Finding the share of As replaced by Sb that gives Ga2AsP (Pm) the wanted lattice parameter b

We seek the share of As replaced by Sb at which Ga2AsP (Pm) attains a lattice parameter b of 4.06 Å to within 0.01 Å, determining it through r2SCAN calculations in VASP. Only the settings 0, 33.3, 66.7 and 100 % are accessible to the calculations, which restricts the comparison to these points.

The first run, at 66.7 %, gives 4.04 Å. Being too low, the value calls for a second run to find the direction, and at 33.3 % this yields 3.98 Å.

Since the last step led away from the target, the calculation is placed on the other side at 100 % and returns 4.09 Å. The search thus closed without success. Between the adjacent settings 66.7 % and 100 % the result passes through the target of 4.06 Å, yet neither of them lies within the tolerance. The nearer is 66.7 %, which gives 4.04 Å, and linear interpolation between the two results points to a setting of about 80 %.